Target: a Young's modulus of 240.74 GPa, within 9.00 GPa. Candidates: 15 crystals of four elements. Each is calculated in turn with MACE-MPA-0 in MACE. Earlier calculations give the volume per atom for every candidate. The table lists them.

| candidate | volume per atom (Å³) |
|---|---|
| K2SrSb2O7 (I4/mmm) | 15.023 |
| NiRu2SiGe2 (P3m1) | 13.207 |
| Ga2In3SbAs4 (Imm2) | 28.576 |
| Na2NbBiO6 (R-3) | 13.092 |
| In2Au2SnSb (Amm2) | 25.840 |
| Au6Pt6WMo3 (I4mm) | 16.740 |
| YMn6Ge4Sn2 (P-6m2) | 15.992 |
| Y6AlGaN8 (P3m1) | 15.989 |
| SrCaAl4Si4 (P2/m) | 21.805 |
| SrCaC2O6 (R-3) | 13.651 |
| Sc2TaNbO8 (Pnc2) | 11.889 |
| Co2NiPtB4 (Pm) | 8.665 |
| BaLaZn2Ge2 (P-6m2) | 25.727 |
| KLaSn2O6 (Fm-3m) | 13.705 |
| Si2GeSnO8 (Cmm2) | 9.521 |

Earlier results for crystals of four elements show a trend. Those with a larger volume per atom mostly have a lower Young's modulus. This guides the choice of candidates.

The first calculation is for Si2GeSnO8. The result is 357.58 GPa. The value lies above the target. So the next candidate should have a larger volume per atom. Au6Pt6WMo3 is chosen, at 16.740 Å³. Its result is 123.18 GPa. By a straight line through the last two points, the target needs a volume per atom of about 13.119 Å³. Of the remaining crystals, Na2NbBiO6 is closest with 13.092 Å³. It yields 129.70 GPa. The result falls short. The search moves to a smaller volume per atom. The candidate is Sc2TaNbO8, at 11.889 Å³. The result is 243.03 GPa. This crystal is the one sought. The search ends after four runs.